The question addressed here is which biaxial strain in the (0001) plane gives Mo2TeSeS2 (P3m1) a band gap of 0.487 eV, with a tolerance of 0.009 eV. The answer is obtained from LDA calculations in FLEUR. The geometries were taken from an earlier relaxation carried out with PBE+D3(BJ). Runs can be carried out at -3, -1.5, 0 and +1.5 % only.

At 0 %, the starting point, the calculation returns 0.386 eV.

The result lies below the target. To establish which way the value moves, a further run is made at +1.5 %. It yields 0.314 eV.

From the last two points, a linear estimate puts the target at roughly -2.1 %. Using -1.5 %, the nearest available setting, the calculation gives 0.423 eV.

The straight line through the two latest results crosses the target at about -3.3 %. Accordingly, the next run is made at -3 %, the closest available setting. It gives 0.485 eV.

This value agrees with the target of 0.487 eV within the tolerance, so no further run is required.